Target for this search: a band gap of 1.02 eV, within 0.10 eV, among 10 crystals that contain aluminium. Candidates are calculated in turn with LDA in SIESTA. Relaxation of the structures had been done with PBEsol before this step.

Each candidate comes with a known mean atomic mass, listed here.

| candidate | mean atomic mass (u) |
|---|---|
| TiNbAlC (P-3m1) | 45 |
| MnAlRu2 (Heusler) | 71 |
| Al3InN4 (I4/mmm) | 31 |
| AlBSbAs (Pmc2_1) | 59 |
| Al2Ga2GeO8 (C2/m) | 30 |
| ScAl3Ga2N6 (Cm) | 29 |
| AlGaIn2N4 (Pm) | 48 |
| Al3GaInAs2P3 (Pm) | 51 |
| TiNbAlC (P6_3mc) | 45 |
| TaAl3 (I4/mmm) | 65 |

For crystals that contain aluminium, earlier results indicate that band gap mostly falls where mean atomic mass is higher. The search uses this to pick candidates.

A first calculation on TaAl3 yields 0.00 eV. Since the result is too low, Al3GaInAs2P3 is chosen next for its lower mean atomic mass of 51 u, and it gives 0.96 eV. This crystal is the one that was looked for, and the search ends here.